**The volume per atom of VRuBi2O6 (P4/mmm) and the pressure needed to hit the target**

To see where the volume per atom of VRuBi2O6 (P4/mmm) comes to 12.4 Å³ within 0.1 Å³, I varied the pressure and calculated each case with SevenNet-l3i5 in SevenNet 0.13.0. Of all the settings, only 0, 4, 8 and 12 GPa are open to me for runs.

Starting at 12 GPa, I got a value of 11.7 Å³. The value so far was too low. Since pressure lowers the volume per atom, I knew which side to go to, and the next run at 4 GPa gave 12.1 Å³.

A linear estimate from the two latest runs gives about −2.0 GPa. The nearest available setting is 0 GPa, and there the result was 12.4 Å³. This is close enough to 12.4 Å³, and the search ended with that run.

I have put all of these runs in a table below, in the order they were done.

| pressure (GPa) | volume per atom (Å³) |
|---|---|
| 12 | 11.7 |
| 4 | 12.1 |
| 0 | 12.4 |